The share of Cd replaced by Mg is sought at which the density of CdSe (zinc blende) comes to 5.495 g/cm³, to within 0.100 g/cm³. Runs use HSE06 with the unnamed plane-wave code. The answer is limited to the computed settings, which are 0, 25, 50, 75 and 100 %.

First run: 100 %, giving 3.251 g/cm³. Because the first run, at the end of the range, gave too low a value, all remaining candidates lie on one side. The next is 75 %, with a result of 3.854 g/cm³. Drawing a straight line through the last two runs puts the target near 7 %. The closest available setting is 0 %, which gives 5.481 g/cm³. This is within the tolerance of the target, and the search ends after three runs.